Finding the biaxial strain in the (001) plane that gives Mg3ZnO4 (P4/mmm) the wanted volume per atom

We look for the biaxial strain in the (001) plane at which Mg3ZnO4 (P4/mmm) has a volume per atom of 9.556 Å³, within 0.010 Å³, and run PW91 calculations in SIESTA to find it. The workflow accepts only -2.4, -1.6, -0.8 and 0 % as settings, so the answer has to come from this list.

We start at -0.8 % and get 9.756 Å³. So far the result is too high. We know that stretching a crystal usually gives it more volume, so the next run uses -1.6 % and gives 9.658 Å³.

From the last two runs, a linear estimate gives about -2.43 %. The nearest setting we can use is -2.4 %, and it gives 9.559 Å³. The run at -2.4 % gives 9.559 Å³ and so meets the target of 9.556 Å³.

The following table collects the runs described above in the order in which they were carried out.

| strain (%) | volume per atom (Å³) |
|---|---|
| -0.8 | 9.756 |
| -1.6 | 9.658 |
| -2.4 | 9.559 |